We search 9 crystals of space group I-4m2 that contain selenium for a Grüneisen parameter of 0.83. The tolerance is 0.01. Candidates are calculated one after the other with PBEsol in VASP. Earlier calculations give the shear modulus of each candidate:

| candidate | shear modulus (GPa) |
|---|---|
| Cd2HgSe3 | 15 |
| BeCd2Se3 | 21 |
| ZnCd2Se3 | 18 |
| MgZn2Se3 | 23 |
| Zn2CdSe2S | 24 |
| Zn2CdSe3 | 23 |
| Zn2HgSe2S | 23 |
| Zn2BeSe3 | 34 |
| MgZn2Se2S | 23 |

Among crystals of space group I-4m2 that contain selenium, those with a higher shear modulus mostly have a larger Grüneisen parameter, according to earlier results. The search uses this trend. A first calculation, for Zn2HgSe2S, gives 0.65. Since this is too low, a crystal with a higher shear modulus is taken next: Zn2BeSe3, with a shear modulus of 34 GPa, which gives 0.84. It meets the target within the tolerance. The search ends after two runs.